The aim here is to find the strain along [001] under uniaxial stress at which Na2Se (antifluorite) attains a transverse strain of 0.41 %, to within 0.07 %. The transverse strain is computed with PBEsol in GPAW 26.7.0. Calculations are available only at the following settings: -3, -1.5, +1.5 and +3 %.

Starting at +1.5 %, the result is -0.36 %.

The current value is too low, and the physics offers a clear guide here: a crystal that is stretched in one direction usually shrinks across it. Following this, the search turns to -1.5 %, where the value is 0.38 %.

This meets the target of 0.41 % within the tolerance, which concludes the search after two runs.